The mean nearest-neighbour distance of crystals of space group Cmcm: locating a target value

Which of the 8 crystals of space group Cmcm has a mean nearest-neighbour distance of 2.06 Å? A result within 0.04 Å is accepted, and the mean nearest-neighbour distance is obtained for each candidate separately from PBEsol calculations in Quantum ESPRESSO 7.5.

The mean atomic mass of each candidate is already known and is listed below.

```
candidate	mean atomic mass (u)
CaTi2PbO6	44
Li2SO4	16
LaCoPb2	153
LaGa	104
SrZnSO	50
NaBF4	18
VInO4	38
Fe2CoNi	57
```

Earlier results for crystals of space group Cmcm show a tendency for a higher mean atomic mass to go with a larger mean nearest-neighbour distance, and this tendency guides the search.

LaGa is calculated first. The result is 2.88 Å.

As the result is too high, Li2SO4 is taken next, its mean atomic mass of 16 u being lower. The calculation gives 1.63 Å.

Drawing a straight line through the two most recent results places the target near a mean atomic mass of 46 u. The candidate closest to this is CaTi2PbO6 (44 u), which yields 2.07 Å.

This result is within the tolerance of the target, so the search among the crystals is complete.